Here is how I searched 14 films with (11-20) faces for a work function of 4.70 eV, within 0.06 eV. The runs used PBE in Quantum ESPRESSO, one candidate at a time. Here is the mean nearest-neighbour distance of each candidate from earlier calculations.

| candidate | crystal structure | film | mean nearest-neighbour distance (Å) |
|---|---|---|---|
| HfNbC2(11-20) | P-6m2 | 4.8 Å | 2.1252 |
| HfWN2(11-20) | P-6m2 | 5.5 Å | 2.1195 |
| Hf4N3(11-20) | R3m | 6.4 Å | 2.1184 |
| Y2ClF(11-20) | R3m | 3.7 Å | 2.4196 |
| Li2F(11-20) | CdI2 type | 4.3 Å | 1.8415 |
| WMo2(11-20) | P-3m1 | 9.0 Å | 2.6727 |
| TaNbCN(11-20) | R3m | 4.7 Å | 2.1431 |
| VNiF(11-20) | R3m | 6.6 Å | 2.1202 |
| AuPdSn2(11-20) | P-3m1 | 8.4 Å | 2.7464 |
| Al3Ir(11-20) | P6_3/mmc | 6.4 Å | 2.5031 |
| CoRh(11-20) | R-3m | 4.0 Å | 2.4391 |
| CuPt(11-20) | R-3m | 6.8 Å | 2.5942 |
| NiRu(11-20) | R-3m | 6.6 Å | 2.4869 |
| IrRu(11-20) | WC type | 6.8 Å | 2.6018 |

Earlier results for films with (11-20) faces show that those with a larger mean nearest-neighbour distance mostly have a larger work function. I used that to pick the next candidate.

IrRu(11-20) came first, with a result of 4.62 eV. The result was below the target. So I went to a larger mean nearest-neighbour distance and chose WMo2(11-20) (2.6727 Å). That gave 4.68 eV. This one fits, so I stopped here.